We look for the biaxial strain in the (001) plane that gives Fe5Ni4Pt3 (Pm) a strain normal to the plane of −1.592 %, within 0.200 %. Each run is a MACE-MPA-0 calculation in MACE. Runs were possible at a fixed set of settings only. These were -2.4, -1.2, +1.2 and +2.4 %.

At −1.2 %, the calculation gives 1.002 %. It is known that a crystal that is stretched in a plane usually gets thinner across it. With the value too high, the search turns to +1.2 %. The result there is −0.897 %. A straight line through the last two runs hits the target at about +2.1 %. The nearest available setting is +2.4 %. It gives −1.693 %. The target is reached, and the search ends after three runs.